We look for a crystal with an ionisation energy of 6.76 eV, give or take 0.07 eV, among 14 films with (11-20) faces. The calculations use PBEsol in VASP and are done for one candidate at a time. For each candidate, the band gap is available from earlier calculations, as listed here.

| candidate | crystal structure | film | band gap (eV) |
|---|---|---|---|
| KHgSb(11-20) | P6_3/mmc | 7.2 Å | 0.257 |
| Sc2Ni2SnTe(11-20) | R3m | 4.3 Å | 0.236 |
| Si2Ge3C(11-20) | P3m1 | 3.7 Å | 0.453 |
| Al5As4P(11-20) | R3m | 4.0 Å | 1.915 |
| MgZnHgTe3(11-20) | P3m1 | 9.0 Å | 1.444 |
| GeSnTeSe(11-20) | R3m | 8.3 Å | 0.562 |
| ZnSiO3(11-20) | R3m | 9.4 Å | 2.616 |
| InAgSe2(11-20) | P3m1 | 8.6 Å | 0.824 |
| Sn2Pb3Se4S(11-20) | R3m | 6.4 Å | 0.296 |
| Cd2AsBr(11-20) | P3m1 | 8.9 Å | 0.822 |
| InBP2(11-20) | – | 7 Å, P at the surface | 0.539 |
| Al2TeC(11-20) | R3m | 3.6 Å | 1.444 |
| AgBiPI(11-20) | R3m | 8.1 Å | 0.719 |
| MgHg2S3(11-20) | P3m1 | 6.2 Å | 1.446 |

Earlier calculations on films with (11-20) faces show that the ionisation energy mostly increases with the band gap. This rule, which we apply only to films with (11-20) faces, guides the choice.

A calculation for Al5As4P(11-20) comes first and yields 5.73 eV. This is too low, so we turn to a crystal with a larger band gap: ZnSiO3(11-20), with 2.616 eV. It gives 6.72 eV. This crystal meets the requirement, and we stop here after two runs.